## Search among crystals that contain nitrogen for a target longitudinal speed of sound

Sought: a crystal among 9 crystals that contain nitrogen whose longitudinal speed of sound is 10.173 km/s, within 0.200 km/s. The longitudinal speed of sound is obtained with MACE-MPA-0 in MACE, for one candidate at a time.

For each candidate, the volume per atom had already been calculated. These values are collected in the table below.

```
candidate	structure	volume per atom (Å³)
Hf2CrN3	C2/m	10.69
Ta2MoN3	P3	11.13
Ga5SbAs2N2	P1	19.15
B4PN3	Cm	7.49
Nb5C2N3	R-3m	11.18
Al2BN3	P3m1	9.09
La3YN	Pm-3m	28.59
Sc3AlIn3N7	Cm	11.73
HfTiN	Cmmm	13.96
```

Earlier results for crystals that contain nitrogen show that those with a larger volume per atom mostly have a lower longitudinal speed of sound. This was used to guide the choice of candidates. For the first candidate, Sc3AlIn3N7, a value of 7.276 km/s is found. With the result too low, B4PN3 is taken next, as its volume per atom of 7.49 Å³ is smaller. It gives 11.436 km/s. A straight line through the last two results puts the target at a volume per atom of about 8.78 Å³. Of the remaining candidates, Al2BN3 comes closest with 9.09 Å³, and it gives 10.303 km/s. The target 10.173 km/s is thereby met, so this crystal was taken as the one looked for.